What biaxial strain in the (100) plane gives ZrAs2 (Pnma) the volume per atom we want?

We want the biaxial strain in the (100) plane at which ZrAs2 (Pnma) has a volume per atom of 19.423 Å³, to within 0.060 Å³, and we find it with PET-OMAD-S calculations in UPET. The choice is limited to the settings that can actually be calculated, namely 0, +1.5, +3 and +4.5 %.

The first run, at 0 %, gives 18.636 Å³.

With the current value too low, we can use a simple physical fact. Stretching a crystal usually gives it more volume. Following this, the search moves to +3 % and obtains 19.397 Å³. That is close enough, and the search ends.